Calculations with PBEsol in VASP are used to determine the biaxial strain in the (001) plane at which Fe5Ni3Pt2 (P4/mmm) attains a density of 11.783 g/cm³, to within 0.010 g/cm³. It should be kept in mind that the available settings are restricted to -1, -0.5, 0, +0.5 and +1 %, and no calculation can be performed between or beyond them.

Starting at -1 %, one obtains 11.891 g/cm³. It is known that stretching a crystal usually lowers its density. With the current value too high, this fixes the side on which the search must continue, and the run with -0.5 % returned 11.835 g/cm³.

The last two runs, joined by a straight line, suggest that the target is reached at about -0.04 %. We therefore take 0 %, the nearest setting, and obtain 11.783 g/cm³. This lies within the tolerance, and the search ends here.